Matching a prescribed shear modulus within a set of crystals that contain oxygen

The question is which of 11 crystals that contain oxygen has a shear modulus of 19.5 GPa, within 2.0 GPa. I calculate the shear modulus for one candidate at a time with SevenNet-0 in SevenNet.

Known values of the formation energy, from earlier calculations, for each candidate:

| candidate | formation energy (eV/atom) |
|---|---|
| Ag3AsO3 (R3c) | −0.56 |
| Mg4ZnCdO6 (C2/m) | −2.18 |
| CaLa2Cu2O6 (I4/mmm) | −2.33 |
| SnC2O6 (C2) | −1.11 |
| KLaC2O6 (Pmn2_1) | −2.22 |
| YNbO4 (P2_1) | −3.02 |
| LaTiAl2O6 (P-3m1) | −2.93 |
| In2Cd3O6 (R3m) | −1.27 |
| Sr2ZrHfO6 (C2/m) | −3.35 |
| GeO2 (P3_221) | −1.67 |
| MgZnSi4O10 (Amm2) | −2.43 |

In earlier results for crystals that contain oxygen, the ones with a higher formation energy have mostly shown a lower shear modulus. This guides which candidate I try next. My first calculation is for GeO2. It gives 25.8 GPa. With the result above the target, I go to a higher formation energy and calculate In2Cd3O6 (−1.27 eV/atom). It gives 24.0 GPa. Too high. The next candidate has a higher formation energy: SnC2O6 (−1.11 eV/atom). The result is 25.1 GPa. The result for SnC2O6 went against the expected direction, so the formation energy is not all that matters. I carry on with the search. Since the result exceeds the target, I choose Ag3AsO3, with a higher formation energy of −0.56 eV/atom. It yields 18.9 GPa. That matches the target of 19.5 GPa within the tolerance, and I stop after four runs.